## Search over thickness of a film with (110) faces for a set electron affinity of CdO (zinc blende)

The question is which thickness of a film with (110) faces brings the electron affinity of CdO (zinc blende) to 5.347 eV, within 0.030 eV. Calculations with PBEsol in Quantum ESPRESSO answer it. The available settings are 5.4, 7.2, 9 and 10.8 Å. No others can be run.

The search starts at 7.2 Å. The result is 5.171 eV.

This undershoots the target. A second setting, 9 Å, tests the direction. The result is 5.230 eV.

The last step helped but fell short. At 10.8 Å, further along, the result is 5.362 eV.

The result lies within the tolerance. No further runs are needed.

The runs are collected below. They are listed in the order they were carried out.

```
thickness (Å)  electron affinity (eV)
7.2                             5.171
9                               5.230
10.8                            5.362
```